# Matching a target elastic constant C13 across crystals that contain lithium

This page follows a search among 14 crystals that contain lithium for an elastic constant C13 of 58 GPa, within 2 GPa. Each candidate gets its own PET-MAD-S 1.6+D3(BJ) calculation in UPET 0.3.1. The following table gives the volume per atom of the candidates, taken from earlier calculations.

| candidate | volume per atom (Å³) |
|---|---|
| LiBiBr4 (R-3m) | 27.75 |
| Li2AgPSe4 (I-42m) | 22.53 |
| Li2BiSbO6 (R3) | 10.75 |
| Li2GaInS4 (I-42m) | 20.74 |
| LiSbS2 (P-3m1) | 20.05 |
| Li2VBiO6 (R3) | 10.14 |
| LiGaTeS (R3m) | 24.48 |
| LiSbBr4 (R-3m) | 26.44 |
| SrLi2HfGe2 (P-62m) | 19.80 |
| LiGaS2 (I-42d) | 19.58 |
| LiBiNF (R3m) | 14.19 |
| Li5Br2Cl3 (R-3m) | 17.70 |
| NaLiTiMoO6 (R3) | 10.70 |
| Li2TiMoO6 (R3) | 9.85 |

Earlier results for crystals that contain lithium show that those with a larger volume per atom mostly have a lower elastic constant C13. We use this to guide the choice.

We begin with Li2AgPSe4 and obtain an elastic constant C13 of 31 GPa.

We need a higher result, so we take Li5Br2Cl3, with a smaller volume per atom of 17.70 Å³. The calculation gives 18 GPa.

Li5Br2Cl3 moves the result away from the target, which shows the limits of the volume per atom as a guide. We need a higher result, so we take Li2TiMoO6, with a smaller volume per atom of 9.85 Å³. The calculation gives 59 GPa.

This crystal meets the target of 58 GPa, so the search ends after three runs.